We sought, among 10 crystals that contain selenium, a crystal with a density of 5.04 g/cm³ to within 0.10 g/cm³. Candidates were calculated one after another with SevenNet-0 using SevenNet.

The known values of the mean atomic mass for the candidates are given in the following table.

| candidate | structure | mean atomic mass (u) |
|---|---|---|
| Mg6TeSeS4 | P3m1 | 40.05 |
| ZnCu2PbSe4 | I-42m | 89.44 |
| Cd3Pb3Te3SeS2 | Cm | 123.73 |
| Ga2GeSe | I-42d | 72.76 |
| ZrHf2TiSe8 | I-42m | 93.99 |
| Hg6TeSe5 | P3m1 | 143.83 |
| LaTiSeO2 | P4/mmm | 59.55 |
| LaAg2SbSe2O2 | P4mm | 83.29 |
| NaCrSe2 | R-3m | 58.23 |
| AlGaCdSe4 | I-4 | 75.00 |

Earlier results for crystals that contain selenium show that those with a higher mean atomic mass mostly have a higher density. This trend was used to guide the choice among the candidates.

For LaAg2SbSe2O2, the first candidate, the calculation yields 6.96 g/cm³. As the result exceeds the target, we turned to a crystal with a lower mean atomic mass, namely Mg6TeSeS4 (40.05 u), which yields 2.62 g/cm³. Fitting a straight line to the last two points, the target corresponds to a mean atomic mass near 64.16 u. LaTiSeO2, at 59.55 u, is the nearest candidate left and yields 5.97 g/cm³. Linear estimation from the two most recent results points to a mean atomic mass of about 54.14 u. Among the remaining crystals, NaCrSe2, with 58.23 u, is closest and gave 4.58 g/cm³. With the target set at 5.04 g/cm³, the search did not yield a matching crystal. The rule applied throughout, together with the results obtained, constrains the mean atomic mass of the wanted crystal to lie between 58.23 u and 59.55 u. None of the candidates not yet examined falls in this window, and the best approximation remains NaCrSe2, with 4.58 g/cm³.